## Screening crystals of space group R3m that contain selenium for a required shear modulus

Target: a shear modulus of 17.4 GPa, within 0.5 GPa. Candidates: 10 crystals of space group R3m that contain selenium. Method: PET-MAD-S 1.6 in UPET 0.3.1, one crystal per run. From earlier calculations, the volume per atom of each candidate is already known:

```json
[
  {"candidate": "Mg2Cd2Te3Se", "volume per atom (Å³)": 32.710},
  {"candidate": "Cd5Te2SeS2", "volume per atom (Å³)": 29.779},
  {"candidate": "CdPbTeSe", "volume per atom (Å³)": 28.731},
  {"candidate": "Cd5Te2Se2S", "volume per atom (Å³)": 30.516},
  {"candidate": "Zn5Te4Se", "volume per atom (Å³)": 27.350},
  {"candidate": "ZnHgSeS", "volume per atom (Å³)": 24.352},
  {"candidate": "Pb4TeSe3", "volume per atom (Å³)": 31.830},
  {"candidate": "SnPb3Te2Se2", "volume per atom (Å³)": 31.844},
  {"candidate": "CoPtSeO", "volume per atom (Å³)": 13.632},
  {"candidate": "NaAsTeSe", "volume per atom (Å³)": 26.030}
]
```

We rely on a trend seen earlier for crystals of space group R3m that contain selenium: where the volume per atom is larger, the shear modulus is mostly lower. This helps decide which candidate comes next.

1. The calculation for Cd5Te2SeS2, our first candidate, returns 15.7 GPa.
2. That is below the target, so the next candidate should have a smaller volume per atom: Zn5Te4Se, whose volume per atom is 27.350 Å³. It gives 24.9 GPa.
3. According to a straight line through the two most recent results, the target corresponds to a volume per atom of about 29.330 Å³. The candidate closest to this value is CdPbTeSe, with 28.731 Å³, and it produces 17.7 GPa.

This is close enough to the target, and the search among the candidates ends here after three runs.